Here the search runs over 15 crystals that contain strontium. The aim is a formation energy of -0.969 eV/atom, within 0.100 eV/atom, and each candidate is calculated separately with LDA in VASP. For each candidate, the volume per atom is already known from previous calculations, and the table below gathers them.

\begin{tabular}{lrr}
\hline
candidate & structure & volume per atom (Å³) \\
\hline
Sr2ZrNbO6 & P4/mmm & 13.4 \\
SrTaSeO2 & P4/mmm & 16.7 \\
Sr2ZnWO6 & P2\_1/c & 12.1 \\
BaSrZrTiO6 & Pmmm & 13.0 \\
SrTiO3 & P4mm & 11.5 \\
SrTiNbPbO6 & I-4 & 12.2 \\
SrCaPb2O6 & P4/mmm & 14.6 \\
SrWSeO2 & P4/mmm & 16.2 \\
Sr2HfTiO6 & Amm2 & 12.6 \\
BaSrZrHfO6 & Pmmm & 13.9 \\
BaSrNb2O6 & Fm-3m & 13.0 \\
SrSi6 & Cmcm & 18.6 \\
SrHf2SnO6 & Amm2 & 13.6 \\
Sr2LuNbO6 & Amm2 & 13.8 \\
SrLi4P2 & R-3m & 16.8 \\
\hline
\end{tabular}

For crystals that contain strontium, previous results indicate that the volume per atom and the formation energy tend to rise together, those with a larger volume per atom mostly having a higher formation energy. We use this to pick candidates. For BaSrNb2O6, the first candidate, the calculation gives a formation energy of -3.284 eV/atom. To bring the value up, we move to a larger volume per atom and take SrLi4P2, at 16.8 Å³. The calculation gives -0.902 eV/atom. Since the result is within the tolerance, the search has found its crystal.